## Mean nearest-neighbour distance across crystals that contain germanium

Goal: find, among 14 crystals that contain germanium, a crystal whose mean nearest-neighbour distance is 2.93 Å within 0.04 Å. Calculations use rev-vdW-DF2 in VASP, one candidate at a time. The mean atomic mass of each candidate is already known and is listed below.

```
candidate,structure,mean atomic mass (u)
TaSi7Ge4C4,P3m1,45
Mg2Ge2Te3Se3,Cm,81
Ge3PbTe2SeS,Pm,99
MgGeSn4O6,P4mm,56
GeSn3Se4,Pm-3m,93
NbSi4Ge4C,R3m,51
InGeBi3Te7,P3m1,142
GaGeSbTe4,R3m,111
MgGeO3,R-3,29
ScGeSbTeSe3,Pm,86
ZrGeO4,P-4m2,38
GeS,zinc blende,52
TaGeSnC,P3m1,96
Ga4GeTe7,P-3m1,104
```

Among crystals that contain germanium, a higher mean atomic mass has mostly gone with a larger mean nearest-neighbour distance in earlier results, so the choice is made with that in mind. Starting with TaGeSnC, the result is 2.28 Å. The result lies below the target, so the search moves to a higher mean atomic mass. InGeBi3Te7, at 142 u, gives 3.04 Å. The result lies above the target, so the search moves to a lower mean atomic mass. GaGeSbTe4, at 111 u, gives 2.92 Å. This is the crystal we were looking for, so the search stops here.